This page records a search among 10 crystals that contain titanium for a volume per atom of 10.50 Å³, within 0.20 Å³. Each candidate is calculated in turn with AM05 in VASP 6.6.1. The mean atomic mass is already known for each candidate and is listed below.

```
candidate	mean atomic mass (u)
Ti2SiGe (C2/m)	49.11
Zr3TiO8 (Pm-3m)	37.46
Zr2TiGeO8 (I-4)	35.91
Sr2HfTiO6 (P4/mmm)	49.76
TiCr3N4 (Pm-3m)	32.49
TiAg3 (P6_3/mmc)	92.87
TiO (P-62m)	31.93
Sr3Ti2O7 (I4/mmm)	39.22
TiSi (Cmmm)	37.98
TiIrGe2 (Pmn2_1)	96.34
```

For crystals that contain titanium, earlier results indicate that the volume per atom is mostly larger when the mean atomic mass is higher. This trend was applied when selecting candidates. For Sr2HfTiO6, the first candidate, a volume per atom of 12.89 Å³ is calculated. The result is above the target. TiO, whose mean atomic mass is lower (31.93 u), is calculated next, and 10.11 Å³ is obtained. The linear estimate from the last two results is a mean atomic mass of about 34.43 u. The remaining candidate nearest to that is Zr2TiGeO8, at 35.91 u, and it gave 10.53 Å³. The search is complete at this point. The crystal sought is this one, found after three runs.